At what strain along [100] under uniaxial stress is the transverse strain of Ba2RuSnO6 (P4/mmm) equal to −0.235 %, within 0.050 %? PBE calculations in VASP 6.6.1 give the answer. The search is limited to -2, -1, +1 and +2 %, as runs at other settings are not possible.

Starting at +2 % gives −0.455 %. +1 % comes next, because a crystal that is stretched in one direction usually shrinks across it and the value so far is too low. It gives −0.231 %. Close enough to the target. Search finished after two runs.